Target: a density of 5.69 g/cm³ for RbAuSe (Cmcm), within 0.01 g/cm³. Variable: biaxial strain in the (100) plane. Method: PW91 in SIESTA. The settings at which a run can be performed are 0, +0.8, +1.6 and +2.4 %, and no intermediate values are available.

The first run, at 0 %, gives 5.96 g/cm³. With the result too high, the search turns to the side indicated by physics: stretching a crystal usually lowers its density. Accordingly, +0.8 % is run next and returns 5.87 g/cm³.

A straight line through the last two runs reaches the target at about +2.40 %. The nearest available setting is +2.4 %, which gives 5.69 g/cm³. With this result inside the tolerance of the target, the search is complete.